The aim was to find the biaxial strain in the (010) plane that brings the volume per atom of PbZrO3 (Amm2) to 14.39 Å³, within 0.02 Å³. The calculations used PBEsol in VASP. Runs can be performed at -1, -0.5, 0, +0.5 and +1 %, and at no other setting.

The starting point was 0 %, which gave 14.48 Å³.
So far the result is too high. It is known that stretching a crystal usually gives it more volume. The search therefore moves to -1 %. There the value is 14.30 Å³.
From the last two runs, a linear estimate puts the target at about -0.50 %. The run at the nearest setting, -0.5 %, yielded 14.39 Å³.
This meets the tolerance. In total, the search required three runs.